## Finding the biaxial strain in the (010) plane that gives SiGeO4 (P2_1/c) a chosen in-plane stress

For SiGeO4 (P2_1/c), the task is to locate the biaxial strain in the (010) plane that gives an in-plane stress of 5.884 GPa, with a tolerance of 1.000 GPa. The runs are done with rigid-ion Morse in LAMMPS 22 Jul 2025. It is worth keeping in mind that the runs are limited to a fixed set of settings, namely -2.4, -1.2, +1.2 and +2.4 %.

At -2.4 %, the starting point, the result is -14.703 GPa. Our current result is too low. We know from physics that more stretching needs more tensile stress. This points to +1.2 % as the next setting, and the calculation gives 6.580 GPa. This is within the tolerance of the target, so the search ends here. If we interpolate between the runs, the value 5.884 GPa itself is reached at roughly +1.08 %.